### Screening crystals that contain zinc by volume per atom

The search covers 13 crystals that contain zinc. The goal is a volume per atom of 18.94 Å³, within 0.90 Å³. Each candidate is calculated in turn with PET-OMat-S in UPET. For all candidates the mean atomic mass is known in advance.

| candidate | mean atomic mass (u) |
|---|---|
| Li2MgZnH6 (Fm-3m) | 11.0 |
| MgZn2S3 (Cmc2_1) | 41.9 |
| SrZnO2 (Pnma) | 46.2 |
| Ca2ZnCoSi4O12 (C2) | 25.4 |
| Zn2CdHgTe4 (P-42m) | 119.3 |
| ZnHgSnTe3 (Imm2) | 127.9 |
| ZnAl3Pt12 (P4/mmm) | 155.5 |
| Nb4Zn2Al6AgSi3 (Pmm2) | 53.5 |
| Zn2NiH4 (Cmmm) | 27.6 |
| Mg2ZnCd2Se2S3 (Cm) | 59.3 |
| ZnCd3Te2Se2 (P3m1) | 102.0 |
| ZnCoSiO4 (Imma) | 30.9 |
| ZnAs (Pbca) | 70.2 |

Earlier results on crystals that contain zinc give a trend. Where the mean atomic mass is higher, the volume per atom is mostly larger. The choice of candidate follows it.

The first candidate is ZnCoSiO4. Its volume per atom comes out at 10.15 Å³. That is too low. The next candidate has a higher mean atomic mass. It is Mg2ZnCd2Se2S3, at 59.3 u, and it gives 25.01 Å³. A linear estimate from the last two results gives a mean atomic mass of about 47.7 u. The nearest remaining candidate is SrZnO2, with 46.2 u. Its result is 14.28 Å³. A straight line through the last two results reaches the target at a mean atomic mass near 51.9 u. The closest candidate still left is Nb4Zn2Al6AgSi3 (53.5 u), which gives 15.76 Å³. Nothing was found in four runs. By the search rule and the results so far, the mean atomic mass of the wanted crystal lies between 53.5 u and 59.3 u. No candidate left to try falls there. The closest was Nb4Zn2Al6AgSi3's, 15.76 Å³.